Using PBE in VASP, I searched for the pressure at which CsCuCl3 (P6_3/mmc) has a lattice parameter a of 7.058 Å, within 0.010 Å. My runs can be set up at 0, 0.5, 1, 1.5 and 2 GPa and nowhere else.

I started at 1.5 GPa, which gives 7.112 Å.

The current value is too high. From physics, pressure usually shortens the lattice parameters. The next setting is therefore 2 GPa, and there the value is 7.057 Å.

I accepted this value, since it lies within the tolerance, and made no further runs.